**Biaxial strain in the (001) plane as a means of setting the minimum optical phonon frequency of YPbPS (P4/mmm)**

We determine the biaxial strain in the (001) plane at which the minimum optical phonon frequency of YPbPS (P4/mmm) reaches 35 cm⁻¹ to within 1 cm⁻¹, using SevenNet-0 calculations in SevenNet. The settings considered here are limited to -1.2, 0, +1.2 and +2.4 %.

Starting at 0 %, we obtain 40 cm⁻¹. The value is too high. Since one run alone does not show which way to proceed, a further run is made at +1.2 %, which yields 35 cm⁻¹. The result agrees with 35 cm⁻¹ to within the tolerance, so the search ends here, after two runs in total.